The target is an ionisation energy of 5.3 eV, with a tolerance of 0.1 eV, among 9 sheets that contain selenium. Each candidate is calculated separately with HSE06@PBE in GPAW. The crystal structures were relaxed with PBE beforehand, and these calculations use those geometries. Earlier calculations already provide the band gap of all candidates:

```json
[
  {"candidate": "SiGeSn2Se2S6", "band gap (eV)": 1.2},
  {"candidate": "Bi5SbSe9", "band gap (eV)": 1.3},
  {"candidate": "Bi2Sb2Se5S", "band gap (eV)": 1.1},
  {"candidate": "Be2SnSe6O", "band gap (eV)": 2.3},
  {"candidate": "AlInCdSe4", "band gap (eV)": 1.2},
  {"candidate": "Zr2SeS3", "band gap (eV)": 1.8},
  {"candidate": "Zr2Hf2Te3Se3S2", "band gap (eV)": 0.6},
  {"candidate": "Zr2Se3S", "band gap (eV)": 1.5},
  {"candidate": "SiGeSn2Se6S2", "band gap (eV)": 0.9}
]
```

Earlier results for sheets that contain selenium show that those with a larger band gap mostly have a higher ionisation energy. That guides the choice of the next candidate. For SiGeSn2Se6S2, the first candidate, the result is 6.4 eV. The last result lies above the target. Going to a smaller band gap, the choice is Zr2Hf2Te3Se3S2 with 0.6 eV, giving 5.3 eV. That result is within the tolerance of the target, so this is the crystal the search was after.